Our target is a volume per atom of 30.344 Å³ for MgZn2CdTe4 (Cm), within 0.040 Å³. We vary the biaxial strain in the (001) plane and calculate each setting with PET-OMAD-S in UPET. Runs are available at -1.5, -0.75, 0, +0.75 and +1.5 % and at no other setting, so the answer must be one of these.

Our first setting is 0 %. It gives 30.770 Å³.
The last value is too high, and stretching a crystal usually gives it more volume. So we step to -1.5 %, where the calculation returns 30.323 Å³.
This is within the tolerance, so the search stops here.
Interpolating between the runs, we would reach exactly 30.344 Å³ at about -1.430 %.